On the biaxial strain in the (0001) plane required for a given minimum optical phonon frequency of TaAs (WC type)

The question considered here is which biaxial strain in the (0001) plane gives TaAs (WC type) a minimum optical phonon frequency of 229.4 cm⁻¹, to within 0.5 cm⁻¹. It is answered with PBE calculations carried out in VASP. The set of settings at which calculations were possible is limited to -3, -1.5, 0, +1.5 and +3 %.

The starting point is 0 %, for which the calculation returns 237.1 cm⁻¹. This value is too high. Since a single run does not indicate in which direction to proceed, a second calculation is made at +3 %, which yields 229.6 cm⁻¹. This lies within the tolerance around the target of 229.4 cm⁻¹, and the search ends after two runs.